**Finding the biaxial strain in the (001) plane that gives Sr2HfRuO6 (C2/m) a target mean nearest-neighbour distance**

We search for the biaxial strain in the (001) plane at which the mean nearest-neighbour distance of Sr2HfRuO6 (C2/m) reaches 2.1099 Å within 0.0010 Å, computing each run with PBEsol in Quantum ESPRESSO. The setup permits runs at 0, +1.5, +3 and +4.5 %. No intermediate or further settings enter the calculation.

We begin with a run at 0 %. It gives 2.0946 Å. So far the value is too low. We know that stretching a crystal usually moves its atoms apart. The next run therefore uses +3 % and returns 2.1105 Å. That meets the tolerance, so no further run is needed.